Calculations with PBE+D3(BJ) in VASP 6.6.1 are used to find out which strain along [1-100] under uniaxial stress brings the transverse strain of Ga2TeSe (P-3m1) to -0.32 %, to within 0.03 %. Only a fixed set of settings is available for the runs, namely -1.5, -0.75, +0.75 and +1.5 %.

The first run, at -0.75 %, gives 0.17 %. The current result is too high. From physics it is known that a crystal that is stretched in one direction usually shrinks across it. Following this, the next run used +0.75 % and gave -0.15 %. The last two results suggest, using a straight line, that the target lies at about +1.55 %. The run at +1.5 %, the nearest available setting, gives -0.32 %. This result is close enough to the target of -0.32 %, and the search stops after three runs.